**Matching a set band gap: survey of crystals that contain gallium**

This memo sets out a search among 15 crystals that contain gallium for a band gap of 4.826 eV within 0.200 eV, calculating one candidate at a time with HSE06 in VASP. Relaxed structures from r2SCAN served as the starting point for these calculations. Known values of mean atomic mass for the candidates are as follows.

| candidate | structure | mean atomic mass (u) |
|---|---|---|
| LiGaSiO4 | C2/m | 24 |
| Nb2GaInO8 | P2 | 42 |
| AlGa6As5P2 | R3m | 63 |
| Ga2Ge2O7 | C2/c | 36 |
| AlGa5Sb6 | C222 | 92 |
| Ga2InSbAsP | Pmm2 | 80 |
| GaInH6N2F6 | Cm | 21 |
| Ga2CuPS2 | I-4m2 | 50 |
| AlGaAsP | R3m | 51 |
| Al3GaIn2Sb2As4 | C2 | 77 |
| GaCuO2 | R-3m | 41 |
| AlGa2P3 | P3m1 | 43 |
| Ga3Sb2P | Imm2 | 81 |
| AlGa6Sb7 | Imm2 | 93 |
| ScGaSiGeO7 | P1 | 30 |

In crystals that contain gallium, earlier calculations show the band gap tending to be smaller when the mean atomic mass is higher. Candidates are chosen with this in mind.

The first calculation, for Ga2CuPS2, yields 1.641 eV. This is below the target, so a crystal with a lower mean atomic mass was chosen next: GaInH6N2F6, whose mean atomic mass is 21 u. It gives 6.827 eV. The last two results, joined by a straight line, point to a mean atomic mass of about 32 u. ScGaSiGeO7, with 30 u, is the closest remaining candidate and gives 5.843 eV. The straight line through the two latest results meets the target at a mean atomic mass of about 39 u. Among the remaining crystals GaCuO2, with 41 u, is closest, and its result is 2.480 eV. From the last two results, a linear estimate puts the target at a mean atomic mass of roughly 33 u. Among those left, Ga2Ge2O7 is nearest with 36 u. It yielded 4.760 eV. That identifies the crystal sought. The search is complete after five runs.